We want to know at what pressure the lattice parameter c of TiSi2 (Fddd) comes to 8.4136 Å, give or take 0.0080 Å. To find out, we run PBEsol in the unnamed plane-wave code. You can pick from 0, 3, 6 and 12 GPa, and no other settings are possible for the runs.

We start at 0 GPa and get 8.4961 Å.

A value that is too high has to be corrected, and because pressure usually shortens the lattice parameters, the correction means going to 6 GPa. That run gives 8.4152 Å. That is close enough to 8.4136 Å, and the search ends after two runs.